The aim was a mean nearest-neighbour distance of 2.829 Å for In7Cu2Ag2Au (P2), within 0.002 Å, by adjusting the biaxial strain in the (001) plane. All runs were MACE-MPA-0 calculations in MACE. The calculations can only be run at -3, -2, -1 and 0 %.

To begin with I did a run at 0 % and got 2.841 Å. So far the value had come out too high. As stretching a crystal usually moves its atoms apart, the sensible next step was -2 %, and that run gave 2.819 Å. A straight line through the last two runs reaches the target at about -1.1 %. The nearest available setting is -1 %, which gave 2.830 Å. That falls within the tolerance, so no further runs were needed.

I've listed every run below in the order it was carried out.

```
strain (%)	mean nearest-neighbour distance (Å)
0	2.841
-2	2.819
-1	2.830
```